Screening of sheets that contain sulfur by electron affinity

This entry records a search among 12 sheets that contain sulfur for one with an electron affinity of 5.64 eV, to within 0.07 eV. Candidates are calculated one after another using rev-vdW-DF2 in VASP 6.6.1. The structures used here are those obtained from a relaxation with PBE+D3(BJ).

For each candidate, the band gap is available from earlier work and is summarised here.

```
candidate	form	band gap (eV)
SnS2	5 layers	1.3
ZrS2	3 layers	0.9
Bi2S3	single layer	1.1
WTeS	single layer	1.3
GaS	3 layers	1.9
Mo2SeS3	single layer	1.7
WMoSe2S2	single layer	1.7
Sb2S3	2 layers	0.5
ReSeS	2 layers	1.3
ZrHf3Se7S	2 layers	0.4
MoS2	turned 180°, S over Mo	1.2
Hf3TiS8	single layer	0.6
```

Among sheets that contain sulfur, a larger band gap has in earlier results mostly gone with a smaller electron affinity, and the selection is made accordingly.

First, GaS was calculated, giving 4.16 eV.

Too low. Following the rule of thumb, ZrS2 was chosen next for its smaller band gap of 0.9 eV, and it gave 5.59 eV.

The result matches the target of 5.64 eV, so this is the crystal that was looked for. The search took two runs.